In this exercise we ask at which biaxial strain in the (10-10) plane the maximum zone-centre phonon frequency without LO shift of MoP (WC type) reaches 425.52 cm⁻¹, within 2.00 cm⁻¹. We answer it with vdW-DF-cx calculations in SIESTA. For this exercise, a calculation can be done at -3, -2, -1 and 0 %, but not in between or beyond these values.

We start at 0 %. The result is 411.37 cm⁻¹. We began at one end of the range and got a value below the target. The search can only continue in one direction now. Trying -2 % gives 428.89 cm⁻¹.

Since the target falls between the runs at -2 % and 0 %, the next setting is -1 %, in between. The result is 420.79 cm⁻¹. The target of 425.52 cm⁻¹ lies between the results for -2 % and -1 %, which are neighbours among the available settings, but neither result is within the tolerance. The closest is -2 %, with 428.89 cm⁻¹. A straight line between the two results would reach the target at about -1.6 %.